Calculations with PBE in GPAW are used to find the biaxial strain in the (0001) plane at which the density of ZrB2 (P6/mmm) comes to 6.307 g/cm³, within 0.020 g/cm³. Calculations can be run only at the settings -3.6, -2.4, -1.2 and 0 %, so the answer has to be taken from among these values.

The first run, at 0 %, gives 6.099 g/cm³. It is known that stretching a crystal usually lowers its density. As the value obtained so far is too low, the search moves to -1.2 %, and the result there is 6.205 g/cm³. Following a straight line through the last two runs, the target lies near -2.4 %. The next run uses -2.4 %, the nearest setting, and gives 6.314 g/cm³. This is within the tolerance of the target, so the search ends after three runs.

Below, the same runs are summarized in a single table, ordered as they were carried out.

| strain (%) | density (g/cm³) |
|---|---|
| 0 | 6.099 |
| -1.2 | 6.205 |
| -2.4 | 6.314 |